Which of the crystals that contain aluminium has the wanted elastic constant C13

The question is which of 12 crystals that contain aluminium has an elastic constant C13 of 81.3 GPa, within 4.0 GPa. We calculate the elastic constant C13 with r2SCAN in the unnamed code, one candidate at a time. Each candidate's volume per atom is already known from earlier calculations, and the table shows them.

| candidate | structure | volume per atom (Å³) |
|---|---|---|
| BaAlGe | P-6m2 | 28.5 |
| GaAlSb2 | P3m1 | 29.1 |
| NbAl5Ir2 | I4/mmm | 14.9 |
| LiAlSi | P4/nmm | 17.8 |
| Al4Co2AgRu | I4/mmm | 12.8 |
| AlNiCu | P3m1 | 12.0 |
| Al5CuWMo | P4/mmm | 14.5 |
| AlGa2Sb2As | P3m1 | 26.8 |
| Hf3Al2WC2 | P3m1 | 15.5 |
| Sc2AlBiO6 | R3 | 11.9 |
| Al3CoAg | P3m1 | 15.2 |
| TiAl2Ag | I-4m2 | 16.2 |

Earlier results for crystals that contain aluminium show that those with a larger volume per atom mostly have a lower elastic constant C13. That gives us a way to choose the next candidate.

We start with NbAl5Ir2, and its elastic constant C13 comes out at 102.7 GPa. We're over the target, so the next candidate should have a larger volume per atom. LiAlSi has 17.8 Å³, and it comes out at 16.1 GPa. Fitting a straight line through the last two results gives a volume per atom near 15.6 Å³. We pick Hf3Al2WC2, at 15.5 Å³, the nearest one left, and get 91.9 GPa. Using a straight line through the two latest results, we'd want a volume per atom of about 15.8 Å³. Among those left, TiAl2Ag is nearest at 16.2 Å³, and its result is 80.7 GPa. Since the result is within the tolerance of the target value, this is the crystal we wanted.